## Which share of Se replaced by S gives YCuSeO (P4/nmm) the volume per atom we want

So for YCuSeO (P4/nmm), we're looking for the share of Se replaced by S where the volume per atom comes out at 14.73 Å³, within 0.07 Å³. The runs are MACE-MPA-0+D3(BJ), done in MACE. The choices are 0, 25, 50, 75 and 100 %. Those are the only settings we can run.

At 75 %, the result is 15.12 Å³. That's our starting point. That's too high. One run doesn't tell us which way to go. So we try 25 % next. It gives 15.77 Å³.

That moved us away from the target. So next is 100 %, on the other side. We get 14.78 Å³. This one is within the tolerance. So we are finished. It took three runs.